Strain along [010] under uniaxial stress as a means of adjusting the band gap of W4Te3Se5 (Cm)

Calculations with SCAN in VASP were used to find the strain along [010] under uniaxial stress at which W4Te3Se5 (Cm) has a band gap of 1.02 eV, within 0.01 eV. All structures were first relaxed with r2SCAN+D3(BJ), a method other than the one used here. Calculations are available only at 0, +1.2, +2.4 and +3.6 %.

A first calculation at 0 % yielded 1.04 eV. The search began at an extreme setting. That run gave a value above the target. All remaining candidates therefore lie on one side. The next run, at +2.4 %, gives 0.95 eV. The runs at 0 % and +2.4 % enclose the target. The next run, at +1.2 %, gave 1.02 eV. This lies within the tolerance of the target value. No further runs are needed.